**A target lattice parameter a among crystals of space group I-42m that contain silicon**

Among 13 crystals of space group I-42m that contain silicon, a crystal with a lattice parameter a of 5.778 Å within 0.040 Å is sought. The lattice parameter a is calculated for one candidate at a time, with PET-OMat-S in UPET. For every candidate, the mean atomic mass is available in advance, as listed here.

| candidate | mean atomic mass (u) |
|---|---|
| Co4PtRuSi6 | 58.37 |
| In2CdSiAs4 | 83.73 |
| Si7C | 26.08 |
| La4MnFeCo2Si4 | 74.72 |
| La4Mn3FeSi4 | 74.05 |
| La4MnFe3Si4 | 74.20 |
| Cu2HgSiTe4 | 108.27 |
| Si7Ge | 33.65 |
| Si7Sn | 39.41 |
| Si2GeSn5 | 90.29 |
| SiGe2C5 | 29.17 |
| Ni4PtRuSi6 | 58.29 |
| ZnCu2SiTe4 | 91.37 |

Among crystals of space group I-42m that contain silicon, a higher mean atomic mass has mostly gone with a larger lattice parameter a in earlier results. The choice of candidate is guided by this.

The lattice parameter a of In2CdSiAs4, taken first, comes out as 6.087 Å.

As the last value lies above the target, La4Mn3FeSi4, with a lower mean atomic mass of 74.05 u, follows. It yields 5.726 Å.

From a straight line through the two most recent points, a mean atomic mass of about 75.44 u is expected to meet the target. Among those left, La4MnFeCo2Si4 (74.72 u) is nearest, and its result is 5.742 Å.

The target of 5.778 Å is met, so this is the crystal that was looked for.